Target for this search: a transverse strain of 0.96 % for SiO2 (Fd-3m), within 0.10 %, set by choosing the strain along [001] under uniaxial stress. The runs are done with PBE+D3(BJ) in SIESTA. Runs are possible only at the following settings: -2.4, -1.2, +1.2 and +2.4 %.

Starting at +1.2 %, the calculation gives -0.50 %. At present the value is too low. Physics tells us that a crystal that is stretched in one direction usually shrinks across it, so -1.2 % comes next. Its result is 0.48 %. Using a straight line through the two latest results gives about -2.4 %, and the run at -2.4 %, the nearest setting, gives 0.97 %. Here the result falls within the tolerance around the target 0.96 %, and the search ends.